The aim is to find, among 12 crystals of space group R3m, one with a band gap of 2.037 eV to within 0.080 eV. Candidates are calculated one after another using AM05 in Elk. The geometries come from an earlier relaxation with PBE.

Each candidate's mean atomic mass, known beforehand, is given in the following table.

```
candidate,mean atomic mass (u)
Al2AsP,39.96
BaTiO3,46.64
Zr2NiPtSn2,112.27
AlBSbAs,58.62
In2SbAs,106.58
Al2SbAs,62.66
AlGaSbAs,73.35
ZnHgTeSe,118.14
MgPbSeS,85.63
InAlSb2,96.33
AgInTe2,119.47
InAlN2,42.45
```

Earlier results for crystals of space group R3m show that those with a higher mean atomic mass mostly have a smaller band gap, and this guides the choice.

As a starting point, AgInTe2 is calculated, giving a band gap of 0.000 eV.

Because the last result is too low, BaTiO3 is chosen next for its lower mean atomic mass, 46.64 u. It yields 2.573 eV.

From a straight line through the two latest points, a mean atomic mass of about 61.81 u is expected to meet the target. Next comes Al2SbAs, whose mean atomic mass of 62.66 u is the closest available, with a result of 0.398 eV.

The last two results, on a straight line, point to a mean atomic mass near 50.59 u. Among the candidates not yet calculated, AlBSbAs (58.62 u) lies nearest and gives 0.738 eV.

The search ended without a match. Based on the results gathered and the rule that guided the search, the wanted crystal was expected to have a mean atomic mass between 46.64 u and 58.62 u, yet none of the untried candidates fell within that range. The closest result was that of BaTiO3, at 2.573 eV.